# Selecting from crystals that contain nitrogen by volume per atom

Among 11 crystals that contain nitrogen, which one has a volume per atom of 9.8 Å³, within 0.5 Å³? To answer this, we calculate the volume per atom with LDA in VASP 6.6.1, one candidate after another.

The mean atomic mass requires no new calculation. The table shows it for every candidate.

```
candidate    structure  mean atomic mass (u)
HfN          NiAs type                 96.25
Ta2N             P-31m                125.30
GaInN2            P3m1                 53.14
ZnSnN2           P-4m2                 53.03
H4CN2O              P1                  7.51
ScAl15N16         P3m1                 21.06
TaCuN2            R-3m                 68.13
Hf2N             P-6m2                123.66
Ca3PbN           Pm-3m                 68.29
CsSe2N            R-3m                 76.21
CrN        zinc blende                 33.00
```

Earlier results for crystals that contain nitrogen show a pattern. Those with a higher mean atomic mass mostly have a larger volume per atom. This guides the choice of candidates. The starting candidate is CsSe2N. The value obtained is 22.1 Å³. The result lies above the target. We therefore turn to a crystal with a lower mean atomic mass: ScAl15N16, at 21.06 u. Its value is 10.4 Å³. A linear estimate from the last two results points to a mean atomic mass near 18.23 u. The closest candidate left is H4CN2O, with 7.51 u. Its value is 9.4 Å³. The result matches the target of 9.8 Å³. This crystal is the one sought.